### Search over biaxial strain in the (001) plane for the mean nearest-neighbour distance of Ca3SbAs (Pmm2)

Task: find the biaxial strain in the (001) plane at which the mean nearest-neighbour distance of Ca3SbAs (Pmm2) reaches 3.031 Å, within 0.002 Å. Calculations with PBE in VASP. Runs are available only at -1, 0, +1 and +2 %.

Initial setting 0 %, result 3.005 Å. +2 % was chosen next because stretching a crystal usually moves its atoms apart and the value so far is too low. It gives 3.032 Å. That meets the tolerance. No further runs needed. Interpolation between the bracketing runs gives about +1.93 % for 3.031 Å.